### Finding the biaxial strain in the (001) plane that gives Be2C (antifluorite) a chosen Young's modulus

This section determines the biaxial strain in the (001) plane that brings the Young's modulus of Be2C (antifluorite) to 494 GPa within 4 GPa. The calculations use PBEsol in Quantum ESPRESSO. Our calculations admit no settings other than -1.6, -0.8, 0, +0.8 and +1.6 %.

The search opens with a run at −0.8 %. It yields 539 GPa. This value is too high, and one run does not tell us which way to go, so we add a second run at 0 %. It gives 517 GPa. A linear estimate from the last two runs places the target near +0.84 %. We run at +0.8 %, the closest available setting, and obtain 496 GPa. The value falls within the tolerance, which concludes the search.